How the in-plane stress of CdCu2GeSe4 (I-42m) responds to biaxial strain in the (110) plane

This search looks for the biaxial strain in the (110) plane that brings the in-plane stress of CdCu2GeSe4 (I-42m) to 1.56 GPa. A deviation of up to 0.20 GPa is accepted. All runs use PBEsol in GPAW. The set of possible settings was limited to -1.5, -0.75, +0.75 and +1.5 %.

A first calculation at +0.75 % returns 0.82 GPa.

The value obtained so far is too low. Since more stretching needs more tensile stress, the search moves to +1.5 %. This run gives 1.63 GPa. The tolerance is met, and the search stops after two runs.